Which of 8 crystals of space group Pm has an effective hole mass of 0.273 mₑ, within 0.009 mₑ? We calculate the effective hole mass with rSCAN in VASP, one candidate after another. A relaxation with r2SCAN provides the crystal structures used here. The following table shows the minimum direct gap of each candidate, taken from earlier calculations.

```
candidate,minimum direct gap (eV)
Zn5HgSe6,1.10
Zn5HgTe6,1.17
Mg3Zn2Cd3Te8,1.60
Mg3Zn2Cd3Se8,1.75
Al2Ga2SbP3,0.90
Mg3Zn2Cd3S8,2.40
In8As5P3,0.34
Zn5HgS6,1.77
```

Among crystals of space group Pm, a larger minimum direct gap mostly goes with a larger effective hole mass, according to earlier results. The search uses this to pick the next candidate.

The first candidate is Mg3Zn2Cd3Te8, and its effective hole mass comes out as 0.342 mₑ.

This is too high, so we turn to a crystal with a smaller minimum direct gap: Zn5HgSe6, with 1.10 eV, which gives 0.269 mₑ.

This crystal is the one the search looks for, so it ends here.